Finding the share of Co replaced by Pt that gives Co4Si3Ge (R3) a chosen distance to the site's neighbours

Aim of this experiment: find the share of Co replaced by Pt that brings the distance to the site's neighbours of Co4Si3Ge (R3) to 2.532 Å (tolerance 0.005 Å). Method: PBEsol, as implemented in Quantum ESPRESSO. For this question, only the settings 0, 6.25, 12.5 and 25 % are open to us in the runs.

We start at 25 % and obtain 2.629 Å. Because the opening run was made at an extreme setting and already gave a value that is too high, the search can only move in one direction. We continue with 12.5 %, which yields 2.617 Å. Right direction, not far enough. A run at 6.25 % gives 2.614 Å. The last change helped but did not go far enough. Going on to 0 % gives 2.534 Å. The target is reached within the tolerance after four runs, and the search is complete.